In this exercise we ask at which biaxial strain in the (0001) plane the volume per atom of Ti2AlNi2Sb (R3m) reaches 15.79 Å³, within 0.03 Å³. We answer the question with PBEsol calculations in VASP. Keep in mind that runs are available only at -1.6, -0.8, 0, +0.8 and +1.6 %, so the answer has to be one of these values.

We begin with a run at 0 %, which gives 15.96 Å³. Since the value is too high and stretching a crystal usually gives it more volume, there is no need to test settings on the other side. The next run, at -0.8 %, produces 15.79 Å³. Since the value now falls within the tolerance, no further runs are needed, and the search finishes after two runs.